Our target is a minimum direct gap of 0.869 eV for In2S3 (R-3c), within 0.010 eV, and the setting to vary is the biaxial strain in the (0001) plane. Each run is an r2SCAN calculation in VASP 6.6.1. Each structure had first been relaxed with PBE, a separate method from that used for the calculations themselves. Any answer has to come from a short list, since runs are available at 0, +0.8, +1.6 and +2.4 % and nowhere in between.

At 0 %, the starting point, the result is 1.011 eV. The search began at an extreme setting, and the result came out too high. That leaves settings on one side only. Trying +0.8 % next gives 0.945 eV. The linear estimate from the two latest runs is about +1.72 %. Running at +1.6 %, the nearest possible setting, gives 0.869 eV. The result is within the tolerance, so the search finishes after three runs.